### Tuning the in-plane stress of LaPd2As2 (I4/mmm) by biaxial strain in the (001) plane

At what biaxial strain in the (001) plane would the in-plane stress of LaPd2As2 (I4/mmm) reach 2.38 GPa, within 0.30 GPa? Calculations with PET-OMAD-S in UPET were used to find out. Only a fixed set of settings was available for the simulations: -2, -1, +1 and +2 %.

At +2 %, the starting point, the result was 3.12 GPa.

With the current value too high, the search drew on a basic fact: more stretching needs more tensile stress. Following it, the next run was made at +1 % and gave 1.68 GPa. The target of 2.38 GPa lay between the results for +1 % and +2 %, two neighbouring settings, but neither came within the tolerance. The closer of the two was +1 %, at 1.68 GPa. A straight line between the two results reached the target at about +1.5 %.